## Finding the share of Ti replaced by Sn that gives HfTi3O8 (Immm) a chosen volume per atom

This section describes a search for the share of Ti replaced by Sn that brings the volume per atom of HfTi3O8 (Immm) to 10.998 Å³, within a tolerance of 0.070 Å³. All runs used MACE-MPA-0+D3(BJ) in MACE 0.3.16. The setting can take only the values 0, 33.3, 66.7 and 100 %, and no other values were available for the calculations.

A first run at 66.7 % gives 11.982 Å³. The value is above the target. Since one run alone cannot tell us which way to go, we tried 0 % next and obtained 10.993 Å³. This is within the tolerance of the target, and the search ends here.